The question is which biaxial strain in the (001) plane brings the maximum zone-centre phonon frequency without LO shift of OsMo3 (Pm-3n) to 251.1 cm⁻¹, within 3.0 cm⁻¹. Each run uses PET-OMat-S in UPET. Runs can be made at -2.4, -1.2, 0, +1.2 and +2.4 % and at no other settings.

The search starts at 0 % and gets 272.5 cm⁻¹. The value exceeds the target, and the right direction is not yet clear. At -2.4 %, the result is 303.3 cm⁻¹. On a straight line through the last two points, the target lies at about +1.7 %. A run at the nearest setting, +1.2 %, gives 263.9 cm⁻¹. A linear estimate from the last two runs puts the target near +2.4 %. The closest setting, +2.4 %, yields 251.1 cm⁻¹. That meets the target of 251.1 cm⁻¹ within tolerance. The search stops here, after four runs.